**Identifying a crystal of suitable Young's modulus among crystals that contain niobium**

The task is to identify which of 10 crystals that contain niobium reaches a Young's modulus of 415.2 GPa within 9.0 GPa. Calculations with PET-OMat-S in UPET 0.3.1 treat one candidate at a time.

Earlier calculations provide the formation energy for all candidates. These values are collected below.

| candidate | structure | formation energy (eV/atom) |
|---|---|---|
| TaNb3C4 | Pm-3m | -0.552 |
| TaNbW2 | P4mm | -0.049 |
| Ta5NbW6 | Cm | -0.064 |
| YNbC2 | R-3m | -0.464 |
| NbW3Si7Ge | Cm | -0.320 |
| TaNb2C3 | Immm | -0.567 |
| TaNbC2 | C2/m | -0.586 |
| NbAlCuRh | P4mm | -0.439 |
| NbWSi2Ge2 | Cmmm | -0.218 |
| NbCo2Mo | Cmmm | 0.004 |

For crystals that contain niobium, earlier results indicate that the formation energy and the Young's modulus mostly move in opposite directions: a higher formation energy tends to accompany a smaller value of Young's modulus. The choice of candidates follows this. The first candidate is NbCo2Mo, with a Young's modulus of 200.8 GPa. To raise the value, the next candidate is YNbC2, with a lower formation energy of -0.464 eV/atom. Its result is 335.2 GPa. This result is too low, so the next candidate has a lower formation energy: TaNbC2, with -0.586 eV/atom. It gives 426.8 GPa. A straight line through the previous two results reaches the target at a formation energy of about -0.571 eV/atom. Calculating TaNb2C3, the closest remaining candidate at -0.567 eV/atom, gives 421.5 GPa. The crystal therefore meets the requirement, and no further candidate is examined.